For AsCl3 (R-3), the pressure is sought that yields a band gap of 4.202 eV, with a tolerance of 0.040 eV. Answers are obtained from B1WC calculations carried out with VASP 6.6.1. Structural relaxation preceded the present calculations and was carried out with HSE06+D3. The available runs are restricted to settings of 0, 1.5, 3 and 6 GPa.

The first run, at 1.5 GPa, gives 4.736 eV. The result exceeds the target. As the direction of the dependence is not yet known, a further run at 0 GPa is performed, yielding 5.088 eV.

A straight line through the last two runs reaches the target at approximately 3.8 GPa. The nearest available setting, 3 GPa, gives 4.500 eV. Moving further in the same direction, a run at 6 GPa is performed, giving 4.222 eV. This falls within the tolerance, and the search is accordingly concluded.